**Matching a target minimum direct gap within a set of crystals that contain sulfur**

This search asks which of 12 crystals that contain sulfur reaches a minimum direct gap of 1.99 eV, within 0.10 eV. The minimum direct gap is computed for a single candidate at each step, with r2SCAN+rVV10 in VASP. Here is the mean nearest-neighbour distance of each candidate, as found in earlier calculations.

| candidate | mean nearest-neighbour distance (Å) |
|---|---|
| Na2AlGaS4 (I-4) | 2.380 |
| TiSn2Se4S2 (P-3m1) | 2.619 |
| LuHS (P4/nmm) | 2.427 |
| GaIn3Se2S2 (P3m1) | 2.540 |
| In2S3 (R-3m) | 2.575 |
| Sr2SO (P4/mmm) | 2.836 |
| TiSn2Se3S3 (Cm) | 2.553 |
| HfPtS4 (P3m1) | 2.462 |
| H2C4SN (P2_1/c) | 1.266 |
| Pb2SeS (P4/mmm) | 3.017 |
| GeSb2S4 (R3m) | 2.640 |
| W2MoS6 (P3m1) | 2.407 |

For crystals that contain sulfur, earlier results suggest a simple guide: a larger mean nearest-neighbour distance usually comes with a smaller minimum direct gap.

1. Our first calculation is for Pb2SeS, and it gives a minimum direct gap of 0.44 eV.
2. With the result below the target, the next choice is LuHS, which has a smaller mean nearest-neighbour distance of 2.427 Å. Its result is 0.66 eV.
3. Since the result is below the target, we pick a crystal with a smaller mean nearest-neighbour distance, namely Na2AlGaS4 (2.380 Å). It gives 3.78 eV.
4. Too high. We move to W2MoS6, whose mean nearest-neighbour distance is larger at 2.407 Å, and get 1.58 eV.

This search ends without a hit. The guiding rule, together with the four runs made, suggests a mean nearest-neighbour distance somewhere from 2.380 Å to 2.407 Å, yet every candidate left to try sits outside that range. The nearest value came from W2MoS6, at 1.58 eV.